It is asked at which biaxial strain in the (001) plane the strain normal to the plane of TiO2 (P4_2/mnm) reaches -0.41 %, within 0.10 %. The question is answered by calculations with Buckingham in LAMMPS. The settings open to calculation are restricted to -1.5, -0.75, +0.75 and +1.5 %.

The first run, at -0.75 %, gives 0.51 %. The value obtained so far is too high. Since a crystal that is stretched in a plane usually gets thinner across it, the next run is made at +1.5 %, which gives -0.94 %.

If the last two runs are joined by a straight line, the target is reached at about +0.68 %. The nearest setting that can be used is +0.75 %, where the value is -0.48 %. The tolerance is thereby met, and no further runs are needed.

A summary of every run described so far is provided below, with the runs listed in the order in which they were made.

```
strain (%)  normal strain (%)
-0.75                    0.51
1.5                     -0.94
0.75                    -0.48
```